At which biaxial strain in the (001) plane does the density of Cs2TlBiBr6 (Fm-3m) come to 4.312 g/cm³, within 0.010 g/cm³? Calculations with PET-OMat-S in UPET answer this. Keep in mind that calculations are possible at -0.75, 0, +0.75 and +1.5 % only.

A first calculation at 0 % yields 4.334 g/cm³.

So far the result is too high, and it is known that stretching a crystal usually lowers its density. The search therefore continues with +0.75 % and obtains 4.279 g/cm³.

In the end, neither 0 % nor +0.75 % gives a result within the tolerance, although 4.312 g/cm³ lies between their results and the two settings are neighbours. The closer one is 0 %, at 4.334 g/cm³. A straight line through both results hits the target near +0.30 %.